Which biaxial strain in the (110) plane gives W3MoSi7Ge (I4mm) a strain normal to the plane of 4.25 %, within 0.40 %? We find out by calculation with SevenNet-0 in SevenNet. Only the settings -3, -1.5, +1.5 and +3 % are open to us.

The search starts at -1.5 %, which gives 2.01 %.

At this point the value is too low. A known fact helps here: a crystal that is stretched in a plane usually gets thinner across it. It points the search toward -3 %. The value for -3 % is 4.26 %.

The target was 4.25 %. This result lies within the tolerance, so we stop after two runs.